This section describes a search for the pressure that brings the Fermi velocity of Fe2NiSi (F-43m) to 2.786 ×10⁵ m/s, with a tolerance of 0.006 ×10⁵ m/s. All runs use PBEsol in SIESTA 5.4.2. Runs are restricted to the settings 0, 5, 10, 15 and 20 GPa.

A first calculation at 0 GPa yields 2.887 ×10⁵ m/s. With the first run made at a limit of the range and its value too high, settings on only one side are left for consideration. 10 GPa is selected next. The result is 2.818 ×10⁵ m/s. From a linear estimate based on the last two results, the target is expected near 14.6 GPa. The closest setting that can be used is 15 GPa, where 2.786 ×10⁵ m/s is obtained. This result is accepted as within the tolerance, and the search is concluded.